Our aim is a band gap of 2.629 eV for Ca2TiSiO6 (Fm-3m), within 0.020 eV. The setting to vary is the biaxial strain in the (001) plane, and each run is an r2SCAN calculation in VASP. Runs can be done at 0, +1.5, +3 and +4.5 %, but not at any setting in between or beyond.

Our starting point is 0 %, which gives 2.882 eV. The first run used the setting at one end of the range, and its value came out too high. That leaves only settings on one side, so the next run uses +1.5 %. It gives 2.746 eV. From a straight line through the two latest results, the target should be reached at about +2.8 %. Running at +3 %, the nearest option, gives 2.637 eV. This result is close enough, so no further runs are needed.